Which of 13 crystals of space group P4/mmm reaches a volume per atom of 22.111 Å³, within 0.500 Å³? To answer this, the volume per atom is calculated with PBEsol in VASP, one candidate after another. Already known for each candidate is the mean atomic mass, which the following table lists.

<table>
<tr><th>candidate</th><th>mean atomic mass (u)</th></tr>
<tr><td>Y6ZnInC2</td><td>74</td></tr>
<tr><td>BaTaPO2</td><td>76</td></tr>
<tr><td>HfTiAsC</td><td>78</td></tr>
<tr><td>Ba3TiSn2O9</td><td>56</td></tr>
<tr><td>BaSnPb2O6</td><td>77</td></tr>
<tr><td>Fe3Ni4Pt</td><td>75</td></tr>
<tr><td>Cd7Sb</td><td>114</td></tr>
<tr><td>GaInB2N4</td><td>33</td></tr>
<tr><td>CaTi2SnO6</td><td>35</td></tr>
<tr><td>KCu4Se3</td><td>66</td></tr>
<tr><td>Sr2FeNiO6</td><td>39</td></tr>
<tr><td>NbCo2Cu</td><td>69</td></tr>
<tr><td>Al5CuWMo</td><td>60</td></tr>
</table>

Earlier results for crystals of space group P4/mmm show that those with a higher mean atomic mass mostly have a larger volume per atom, and this trend guides the choice of candidates. The first crystal calculated is Ba3TiSn2O9, which gives 13.538 Å³. Since this is too low, a crystal with a higher mean atomic mass is taken next: Cd7Sb, with a mean atomic mass of 114 u, which gives 22.075 Å³. It follows that this is the crystal being looked for, found after two runs.